# Screening single layers that contain selenium by effective hole mass

We look for a crystal among 8 single layers that contain selenium with an effective hole mass of 0.446 mₑ. A deviation of up to 0.010 mₑ is accepted. Each candidate is calculated separately with GPAW 26.7.0 at the LDA level. All calculations start from structures relaxed with rev-vdW-DF2.

For each candidate, the band gap is known from earlier calculations. The table lists these values.

\begin{tabular}{lr}
\hline
candidate & band gap (eV) \\
\hline
Mo2SeS3 & 1.65 \\
ZnSnSeS & 1.69 \\
ScGe2SbSe5 & 0.73 \\
Ge4TeSeS2 & 1.11 \\
Sn2TeSe & 0.41 \\
WTeSe & 1.37 \\
Ge2Sn2Se3S & 0.78 \\
Sn4Te2SeS & 0.58 \\
\hline
\end{tabular}

We pick candidates using earlier results for single layers that contain selenium. In that group, band gaps and effective hole masses mostly rise together. The first candidate is Ge2Sn2Se3S. Its effective hole mass comes out as 0.343 mₑ. The result is below the target. The next candidate should have a larger band gap. We take Ge4TeSeS2, whose band gap is 1.11 eV, and get 0.412 mₑ. The last two results suggest, by a straight line, a band gap of about 1.27 eV. Among those left, WTeSe is nearest with 1.37 eV. It yields 0.452 mₑ. The result is close enough to the target. So this crystal is the one we wanted.